We seek, among 10 crystals that contain copper, one with an elastic constant C12 of 44.92 GPa (tolerance 4.00 GPa). Candidates are calculated one by one with PET-OMAD-S in UPET.

We begin with the formation energy of each candidate, known from earlier calculations.

```
candidate   structure  formation energy (eV/atom)
ZnAl4Cu          I422                     −0.0594
Al2CuPt         P-6m2                     −0.4317
Cu2AgAuSn2       I4mm                     −0.0507
NbAlCu2       Heusler                     −0.0736
CuSnP2          I-42d                     −0.0099
AlCuAg            R3m                     −0.0479
InCuSe2         I-42d                     −0.4025
InCuAu2         P-6m2                      0.0358
Li2CuSb      P6_3/mmc                     −0.4128
CuRe           P4/mmm                      0.3606
```

For crystals that contain copper, earlier results show the elastic constant C12 is mostly higher where the formation energy is higher. That points the way. First, InCuAu2: 110.24 GPa. The result is too high, so a crystal with a lower formation energy comes next: NbAlCu2, with a formation energy of −0.0736 eV/atom. It gives 141.81 GPa. NbAlCu2 does not follow the rule of thumb: its result lies further from the target. Other factors besides the formation energy matter, and we continue. Since the value exceeds the target, we choose a lower formation energy: Li2CuSb (−0.4128 eV/atom), which gives 43.78 GPa. That matches the target within the tolerance, and the search is complete after three runs.